Problem: find the biaxial strain in the (001) plane for which the calculated band gap of ZrTiO4 (Cm) lies within 0.020 eV of 2.440 eV. Method: PBEsol, in VASP. Only the following settings are available for runs: 0, +1, +2 and +3 %.

We begin at 0 % and obtain 2.603 eV.

The result at the extreme setting exceeds the target, which leaves settings on a single side. Of these, +1 % is the next to run, and it returns 2.445 eV. The value falls within the tolerance, so no further runs are needed. In all, the search took two runs.